For GaSe (single layer), I want the strain along the line at right angles to a shortest lattice vector under uniaxial stress that puts the ionisation energy at 5.824 eV, within 0.005 eV. The runs use PBE in the unnamed code. Only the settings -3, -1.5, 0, +1.5 and +3 % can be calculated here.

The first run, at 0 %, gives 5.801 eV. Too low so far. Since a single run does not fix the direction, I run at -3 % as well and get 5.842 eV. From a straight line through the last two points, the target should lie at about -1.7 %. The closest setting I can use is -1.5 %, and it gives 5.821 eV. This result is within the tolerance, which ends the search after three runs.